Among 9 crystals that contain cadmium, we look for one with a density of states near the Fermi level of 1.032 states/eV per atom, to within 0.040 states/eV per atom. Candidates are calculated one after another with WC in Elk. Before these calculations, the structures were relaxed with r2SCAN.

The mean atomic mass is already known for each candidate and is listed below.

```json
[
  {"candidate": "Li2CdSn", "structure": "P-6m2", "mean atomic mass (u)": 61.25},
  {"candidate": "CdPt3", "structure": "Cu3Au type", "mean atomic mass (u)": 174.41},
  {"candidate": "SrCd3O4", "structure": "Pm-3m", "mean atomic mass (u)": 61.11},
  {"candidate": "CdSe", "structure": "rock salt", "mean atomic mass (u)": 95.69},
  {"candidate": "Cd2Ge", "structure": "antifluorite", "mean atomic mass (u)": 99.15},
  {"candidate": "CaCd3O4", "structure": "Pm-3m", "mean atomic mass (u)": 55.16},
  {"candidate": "LaCd", "structure": "CsCl type", "mean atomic mass (u)": 125.66},
  {"candidate": "Li2CdPb", "structure": "P-6m2", "mean atomic mass (u)": 83.37},
  {"candidate": "Cd3HgO4", "structure": "Pm-3m", "mean atomic mass (u)": 75.23}
]
```

Among crystals that contain cadmium, a higher mean atomic mass has mostly gone with a higher density of states near the Fermi level in earlier results. The search uses this as a guide.

1. Cd3HgO4 is calculated first and gives 0.121 states/eV per atom.
2. The value is below the target. The next candidate, CdPt3, has a higher mean atomic mass of 174.41 u and yields 1.006 states/eV per atom.

The result is within the tolerance, so this is the crystal that was looked for.